Question for this entry: which of the 13 crystals of space group Pmn2_1 reaches a density of 4.8 g/cm³ (within 0.2 g/cm³)? Each candidate gets its own LDA calculation in SIESTA.

For each candidate I already have the mean atomic mass:

```
candidate  mean atomic mass (u)
TiCoSiGe                   51.9
NiRuSi2                    54.0
NiSnSb                     99.7
TaNbCN                     75.0
Pb2SeS                    131.4
MgZn2S3                    41.9
ZrPtSi2                    85.6
NiIrSi2                    76.8
AuSnSb                    145.8
GaInN2                     53.1
HfSnO4                     60.2
CoIrSi2                    76.8
GaInTeS                    86.1
```

Previous results for crystals of space group Pmn2_1 link a higher mean atomic mass with a higher density in most cases, and I choose the next candidate with that in mind.

Candidate 1 is GaInN2. Result: 6.7 g/cm³. The result is above the target, so I picked MgZn2S3, with a lower mean atomic mass of 41.9 u. Result: 3.5 g/cm³. The linear estimate from the last two results is a mean atomic mass of about 46.5 u. The closest remaining candidate is TiCoSiGe, at 51.9 u, which gives 6.6 g/cm³. The search turns up nothing further. What I have so far, together with the rule behind the search, places the wanted mean atomic mass between 41.9 u and 51.9 u. I have no untried candidate in that range. My closest result remains 3.5 g/cm³, for MgZn2S3.